The task is set for In2Si2O7 (C2/m). At which biaxial strain in the (001) plane does its band gap come to 4.510 eV, within 0.010 eV? Calculations with HSE06@PBE in GPAW 26.7.0 are used to answer this. For the structures, an earlier relaxation with PBEsol was used. Calculations can be carried out at -1, 0, +1 and +2 %, and at no other settings.

First, 0 % is tried. It gives 4.696 eV. The value is too high. Which way to go cannot be told from one run. A second run at +2 % gives 4.513 eV. The target of 4.510 eV is therefore reached within the tolerance. The search stops here.